**Looking through crystals that contain magnesium for a crystal of the right density**

Out of 14 crystals that contain magnesium, which one has a density of 3.8 g/cm³, to within 0.1 g/cm³? I calculated the candidates one by one with r2SCAN in GPAW. As a guide, the mean atomic mass of all candidates is listed here.

| candidate | structure | mean atomic mass (u) |
|---|---|---|
| Mg4SiSnO8 | F-43m | 26.6 |
| Mg3Bi | Cu3Au type | 70.5 |
| Mg2AgGe | F-43m | 57.3 |
| Mg3Sb | Cu3Au type | 48.7 |
| MgCuP | P4/nmm | 39.6 |
| MgSiSbAs | I2_12_12_1 | 62.3 |
| NaMgF3 | cubic perovskite | 20.9 |
| Na2Mg2SbP | Cm | 41.2 |
| La2MgAu2Sn | P3m1 | 135.8 |
| Mg4SiGe | P4/nmm | 33.0 |
| MgCd2HgSe4 | Pmm2 | 95.7 |
| MgSnP2 | R3m | 51.2 |
| LiMgAs | half-Heusler | 35.4 |
| MgTiO3 | cubic perovskite | 24.0 |

Among crystals that contain magnesium, the earlier results show a trend: a higher mean atomic mass mostly comes with a higher density. This tells us where to look.

The first candidate, Mg4SiGe, gives 2.6 g/cm³. That falls short, so the next candidate is MgSiSbAs, with a higher mean atomic mass of 62.3 u. Its result is 3.9 g/cm³. That is within tolerance, so this crystal is the answer to the search.